A minimum direct gap of 0.97 eV, to within 0.08 eV, is wanted from among 13 crystals that contain phosphorus. The minimum direct gap is worked out in VASP with PBEsol, one crystal at a time. The structures had been relaxed beforehand with PBE. The mean atomic mass of each candidate is already known and is listed below.

| candidate | structure | mean atomic mass (u) |
|---|---|---|
| In7AsP6 | Imm2 | 76.04 |
| NaSrP | P-62m | 47.19 |
| Li4Zn4AsP3 | P-43m | 38.09 |
| Li2TaPO6 | R-3 | 32.18 |
| AlIn3P4 | Cm | 61.92 |
| Al5Sb2P3 | R3m | 47.14 |
| Na4Zn4AsP3 | P-43m | 43.44 |
| Al3GaP4 | P-43m | 34.32 |
| AlIn4P5 | R3m | 64.11 |
| Ga3In2P5 | C2 | 59.37 |
| Ga2AsP | P3m1 | 61.34 |
| BP | R-3m | 20.89 |
| Al2Ga3P5 | I-4m2 | 41.80 |

Earlier results suggest a rule for crystals that contain phosphorus. Those with a higher mean atomic mass mostly show a smaller minimum direct gap, and the next candidate is picked accordingly.

For In7AsP6, the first candidate, the minimum direct gap is 0.15 eV. That is too low, so next comes a crystal with a lower mean atomic mass: AlIn4P5, at 64.11 u. It gives 0.68 eV. A straight line through the two latest results meets the target at a mean atomic mass of about 57.58 u. Ga3In2P5 (59.37 u) is the nearest still untried, and it gives 0.95 eV. This is the crystal that was looked for, so the search ends here.